Calculations with PBEsol, run in VASP, are used to find the strain along [0001] under uniaxial stress at which NbN (NiAs type) has a Fermi velocity of 4.730 ×10⁵ m/s to within 0.020 ×10⁵ m/s. Runs can be performed only at 0, +0.8, +1.6 and +2.4 %.

At +1.6 %, the first result is 4.458 ×10⁵ m/s. The value is too low. With only one run the direction is unknown, so a second run follows at 0 %, giving 4.742 ×10⁵ m/s. This is within the tolerance, so the search ends.